We search 10 crystals of space group I-4 for a minimum direct gap of 0.5 eV, within 0.1 eV, calculating one candidate at a time with PBEsol in GPAW 26.7.0 with local orbitals. The structures used here had first been relaxed with r2SCAN.

The mean atomic mass of each candidate is already known and listed below.

```
candidate   mean atomic mass (u)
ZnCu2SiS4                   43.6
TiAlAgTe4                   99.0
AlAsS4                      38.4
ZnCu2GeS4                   49.2
LiGa2CuSe4                  65.7
InAsS4                      53.0
In2HgTe4                   134.4
GaAsS4                      45.5
Al2HgTe4                   109.3
ZrAlAgTe4                  105.2
```

Previous work on crystals of space group I-4 shows that their mean atomic masses and minimum direct gaps mostly move in opposite directions, which guides the selection. The first candidate is TiAlAgTe4, with a minimum direct gap of 0.9 eV. To lower the result, we choose In2HgTe4, whose mean atomic mass of 134.4 u is higher. The calculation gives 0.5 eV. This crystal is therefore the one sought, and the search ends after two runs.